This search asks which of 10 crystals of space group Fd-3m that contain oxygen has an electronic permittivity of 3.36 to within 0.10. Candidates are calculated one by one with PBEsol, using VASP.

The table below lists the band gap of each candidate, taken from earlier calculations.

```
candidate,band gap (eV)
La2Ti2O7,2.869
CsAlO2,4.367
Y2Ti2O7,2.832
RbAlO2,3.354
KAlO2,2.868
In2Ge2O7,1.310
Yb2Ti2O7,2.596
SiO2,5.474
Lu2Ti2O7,2.519
CO2,3.930
```

The choice is guided by a trend seen in earlier results for crystals of space group Fd-3m that contain oxygen: a larger band gap mostly means a lower electronic permittivity.

We start with Yb2Ti2O7, which gives 6.01. This is too high, so we go to a crystal with a larger band gap: CsAlO2, whose band gap is 4.367 eV. It gives 3.31. This crystal meets the target of 3.36, so the search stops after two runs.